Al2In2S5O (C2): tuning the volume per atom through the strain along [100] under uniaxial stress

We seek the strain along [100] under uniaxial stress at which Al2In2S5O (C2) has a volume per atom of 17.39 Å³. A deviation of 0.01 Å³ is accepted. The volume per atom is calculated with PET-OMAD-S+D3(BJ), using UPET 0.3.1. Runs are possible at -2, -1, 0, +1 and +2 %, and at no other setting.

At 0 %, the starting point, the value is 17.28 Å³. The current value is too low. We recall that stretching a crystal usually gives it more volume. This points to +1 % as the next setting, and the calculation gives 17.33 Å³. On a linear estimate, the target lies at about +2.2 %. The nearest setting we can use is +2 %. There the value is 17.39 Å³. This is within the tolerance. No further run is needed.